Calculations with UPET, using PET-OMat-S, are performed candidate by candidate in order to find which of 10 germanium-doped crystals that contain oxygen has a substitution energy of 4.112 eV, within 0.100 eV.

From earlier work, the change in volume per atom is available for each of the candidates, and is collected in the following table.

\begin{tabular}{lrrr}
\hline
candidate & crystal structure & defect & change in volume (\%) \\
\hline
GaInCu2O4 & P-3m1 & Ge-doped, cell of 32 atoms & 0.554 \\
BPO4 & I-4 & Ge-doped, cell of 30 atoms & 9.643 \\
GaInO3 & R3c & Ge-doped, cell of 40 atoms & 0.501 \\
Na3SbO4 & P-43n & Ge-doped, cell of 32 atoms & -1.257 \\
Ti3PbO7 & P2\_1/m & Ge-doped, cell of 44 atoms & -0.982 \\
MgAlGaO4 & R3m & Ge-doped, cell of 28 atoms & 2.276 \\
CsAlO2 & I4\_1/amd & Ge-doped, −1\% biaxial strain in the (001) plane, cell of 32 atoms & 0.608 \\
InBiO3 & R3c & Ge-doped, cell of 40 atoms & -0.117 \\
Y2Si2O7 & C2/m & Ge-doped, cell of 33 atoms & 1.417 \\
Li2SiO3 & Cmc2\_1 & Ge-doped, cell of 36 atoms & 1.483 \\
\hline
\end{tabular}

Among germanium-doped crystals that contain oxygen, a larger change in volume per atom has generally gone together with a higher substitution energy in earlier results. The search makes use of this.

1. The calculation for Ge-doped InBiO3, the first candidate, yields 0.935 eV.
2. This is too low, so a crystal with a larger change in volume per atom is taken next: Ge-doped MgAlGaO4, whose change in volume per atom is 2.276 %. It gives 4.152 eV.

The result agrees with the target of 4.112 eV to within the tolerance, so this crystal is the one required.